**Searching among crystals of space group P-3m1 for a given bulk modulus**

The task is to find, among 10 crystals of space group P-3m1, one whose bulk modulus is 36.74 GPa within 1.00 GPa. Candidates are calculated one by one with rev-vdW-DF2, using CP2K 2026.2. As a starting point, the mean nearest-neighbour distance of each candidate is taken from earlier calculations and shown in the table.

| candidate | mean nearest-neighbour distance (Å) |
|---|---|
| Cd2Bi2Se5 | 2.878 |
| PtSnS4 | 2.510 |
| CdBi4Te7 | 3.120 |
| MoSeS | 2.471 |
| BaMg2Sb2 | 3.052 |
| Sc2AlN3 | 2.166 |
| Sr2Bi2Se5 | 3.022 |
| HfSeS | 2.612 |
| Au2Ge2Te5 | 2.931 |
| HfSnS4 | 2.582 |

Among crystals of space group P-3m1, a larger mean nearest-neighbour distance has mostly gone together with a lower bulk modulus in earlier results, and the search makes use of this.

A first calculation, for Sc2AlN3, yields a bulk modulus of 214.85 GPa. Since the value exceeds the target, the search moves to CdBi4Te7, whose mean nearest-neighbour distance of 3.120 Å is larger. Its result is 33.84 GPa. According to a straight line through the two most recent results, the target corresponds to a mean nearest-neighbour distance of about 3.105 Å. Of the crystals not yet calculated, BaMg2Sb2, with 3.052 Å, lies nearest, and it gives 36.39 GPa. The crystal sought is therefore this one, found within the tolerance of the target after three runs.